Looking through crystals that contain aluminium for a crystal with a given maximum instantaneous d-shell moment

The task is to find, among 12 crystals that contain aluminium, a crystal with a maximum instantaneous d-shell moment of 1.278 μB, within 0.070 μB. Each candidate is calculated in turn with PBEsol+DMFT in w2dynamics. Before these calculations, all structures had been relaxed with r2SCAN. The DMFT results are for the paramagnetic state at 600 K.

Earlier calculations give the maximum lasting d-shell moment of each candidate, listed below.

| candidate | structure | max. lasting moment of a d shell (μB) |
|---|---|---|
| Al2Co | antifluorite | 0.116 |
| AlCo | P2_13 | 0.225 |
| TiAl3 | Pmmm | 0.165 |
| TiAlIrRu | F-43m | 0.006 |
| AlFeCo2 | Heusler | 2.548 |
| TiAlAu | half-Heusler | 0.070 |
| Nb4Al3 | P6/mmm | 0.179 |
| TiAl2Ru | F-43m | 0.037 |
| MnAl | CsCl type | 2.459 |
| TaAlMoC | P-6m2 | 0.078 |
| AlNi | R-3m | 0.043 |
| AlCuO2 | R-3m | 0.007 |

Earlier results for crystals that contain aluminium show that those with a larger maximum lasting d-shell moment mostly have a larger maximum instantaneous d-shell moment. We use this to guide the choice.

First up is MnAl. Its maximum instantaneous d-shell moment is 2.895 μB. That is too high, so the next candidate should have a smaller maximum lasting d-shell moment: AlCo, with 0.225 μB. It gives 1.351 μB. Linear estimate from the last two results: a maximum lasting d-shell moment of about 0.119 μB. The nearest remaining candidate is Al2Co, with 0.116 μB, and it gives 1.305 μB. This is close enough, so the search ends with this crystal after three runs.